# Finding the pressure that gives WSi2 (I4/mmm) a chosen volume per atom

For WSi2 (I4/mmm), the volume per atom depends on pressure. Which value gives 13.625 Å³, within 0.020 Å³? rVV10 calculations in VASP decide. The choice of settings is fixed. Calculations can be done at 0, 2, 4 and 6 GPa, and at no other values.

We start at 0 GPa. The result is 13.886 Å³.

Our value is too high. Because pressure lowers the volume per atom, the search moves toward 4 GPa. That run gives 13.634 Å³. This is within the tolerance. The search ends.